TiRu (CsCl type): setting the mean nearest-neighbour distance by changing the biaxial strain in the (001) plane

At which biaxial strain in the (001) plane does the mean nearest-neighbour distance of TiRu (CsCl type) reach 2.632 Å, within 0.002 Å? Calculations with r2SCAN in VASP answer this. Only the values -2.4, -1.6, -0.8 and 0 % can be sampled in the calculations.

At 0 %, the first run gives 2.658 Å.
The value so far is too high. We know that stretching a crystal usually moves its atoms apart. The next run therefore used -0.8 %. It gave 2.648 Å.
The last two runs, joined by a straight line, point to about -2.08 %. At -2.4 %, the nearest available setting, the result is 2.629 Å.
The results at -2.4 % and -0.8 % bracket the target. A run at -1.6 %, between them, gives 2.638 Å.
None of the available settings fits. The target of 2.632 Å lies between the results of the neighbouring settings -2.4 % and -1.6 %. Neither is close enough. The best is -2.4 %, which gives 2.629 Å. By a straight line, the target would be reached at about -2.13 %.